# Finding a wanted minimum direct gap among crystals of three elements

Among 11 crystals of three elements, we look for a minimum direct gap of 1.10 eV, with a tolerance of 0.04 eV. The minimum direct gap is calculated with r2SCAN in the unnamed plane-wave code, one crystal after another. Structure relaxation had been done separately, with rVV10. The known mean atomic mass of each candidate is given in the following table.

| candidate | structure | mean atomic mass (u) |
|---|---|---|
| MoSnS4 | P-6m2 | 57.1 |
| GeSnS2 | Pmc2_1 | 63.9 |
| SnSb2Te4 | R-3m | 124.7 |
| Mo2Te3Se | P3m1 | 108.9 |
| AlB2Sb3 | Amm2 | 69.0 |
| WMo3O12 | Pm | 41.5 |
| CdSn5S6 | Cmm2 | 74.9 |
| ZrSeS | Cm | 67.4 |
| AlB2As3 | Amm2 | 45.6 |
| HfSeS | Cm | 96.5 |
| ZrSn3Se8 | P-3m1 | 89.9 |

Earlier results for crystals of three elements show that those with a higher mean atomic mass mostly have a smaller minimum direct gap. This guides the choice of candidates.

We start with ZrSn3Se8, which gives 1.05 eV. The result is below the target. Next is AlB2Sb3, with a lower mean atomic mass of 69.0 u, which gives 0.69 eV. This goes against the rule of thumb, since AlB2Sb3 moved away from the target. The mean atomic mass is clearly not the only factor, and the search goes on. We need a higher value, so we choose MoSnS4 with its lower mean atomic mass of 57.1 u. It gives 1.12 eV. This is the crystal we were after, which ends the search after three runs.